We sought the biaxial strain in the (001) plane at which the density of Co3NiSi8 (I4/mmm) reaches 5.01 g/cm³, within 0.01 g/cm³, using PBEsol calculations in VASP. Calculations are available only at 0, +0.75, +1.5 and +2.25 %.

A first calculation at 0 % yielded 5.07 g/cm³. So far the result is too high. It is known that stretching a crystal usually lowers its density. The search therefore moves to +0.75 %. There the value is 5.04 g/cm³. The last two runs define a straight line that meets the target at roughly +1.50 %. The nearest setting we could use was +1.5 %, and it gave 5.00 g/cm³. This meets the tolerance. In total, the search required three runs.